The question is at which pressure the maximum zone-centre phonon frequency without LO shift of H4C8N (P-1) reaches 3180.0 cm⁻¹, within 1.0 cm⁻¹. Calculations with PET-OMat-S+D3(BJ) in UPET 0.3.1 answer it. Each run must use one of the settings 0, 1, 2 and 3 GPa.

A first calculation at 0 GPa yields 3153.2 cm⁻¹. The opening run used the extreme setting at one end. Its value lay below the target. The remaining candidates all lie on one side of it. Of these, 2 GPa comes next. It yields 3170.3 cm⁻¹. Drawing a straight line through the last two results gives about 3.1 GPa. The closest setting available is 3 GPa. It yields 3180.2 cm⁻¹. The tolerance is met. The search is complete after three runs.